The task: find which of 8 crystals that contain sulfur reaches a Young's modulus of 105.34 GPa, within 2.00 GPa, calculating one candidate at a time with optB88-vdW in SIESTA 5.4.2. The table lists the formation energy of each candidate from earlier calculations.

| candidate | structure | formation energy (eV/atom) |
|---|---|---|
| PtSnS4 | C2/m | -0.5565 |
| YS | rock salt | -2.3557 |
| LaS | rock salt | -2.4354 |
| Pb2SeSO6 | Pm | -1.2146 |
| Zn6Te2Se3S | P3m1 | -0.6244 |
| HfSeS | P3m1 | -1.6608 |
| CdS | rock salt | -0.7494 |
| In2SeS | R3m | -0.6293 |

In earlier results for crystals that contain sulfur, formation energy and Young's modulus mostly move in opposite directions, a higher formation energy coming with lower values of Young's modulus. The next candidate is chosen accordingly.

Calculated first, PtSnS4 gives 61.24 GPa.

The value is too low, so HfSeS is tried next for its lower formation energy of -1.6608 eV/atom. It gives 65.09 GPa.

Too low. Moving to a lower formation energy, the next candidate is LaS (-2.4354 eV/atom), which yields 104.38 GPa.

The search therefore ends here with the crystal sought.